We have 12 crystals that contain tungsten. We want one whose minimum direct gap is 1.198 eV, give or take 0.040 eV. The minimum direct gap comes from SCAN calculations in GPAW, one crystal after another. The atomic positions and cells were first relaxed with rev-vdW-DF2. Known in advance: the mean atomic mass of each candidate. Here it is:

| candidate | mean atomic mass (u) |
|---|---|
| WMo3Te6Se2 (P3m1) | 116.27 |
| W3MoTe4Se4 (P3m1) | 122.81 |
| WMoTe2Se2 (P3m1) | 115.49 |
| WMoO6 (Amm2) | 46.97 |
| WMoTe2S2 (P3m1) | 99.85 |
| WMo3Te8 (P-6m2) | 124.37 |
| WSe2 (P6_3/mmc) | 113.93 |
| WS2 (R3m) | 82.65 |
| WMoTeS3 (P3m1) | 83.93 |
| WMoTeSe3 (P3m1) | 107.38 |
| WMoTe4 (P-6m2) | 131.70 |
| WS2 (P6_3/mmc) | 82.65 |

Among crystals that contain tungsten, earlier results link mean atomic mass and minimum direct gap: those with a higher mean atomic mass mostly have a smaller minimum direct gap. This helps us pick.

We calculate WSe2 first. It gives 1.568 eV.

Above the target. Next candidate: WMoTe4, with a higher mean atomic mass of 131.70 u. Result: 1.013 eV.

A straight line through the last two results reaches the target at a mean atomic mass near 125.78 u. The closest candidate still left is WMo3Te8 (124.37 u), which gives 1.042 eV.

Too low. We move to a lower mean atomic mass and pick WMoTe2Se2, whose mean atomic mass is 115.49 u. This gives 1.200 eV.

So the search ends with this crystal, close enough to 1.198 eV.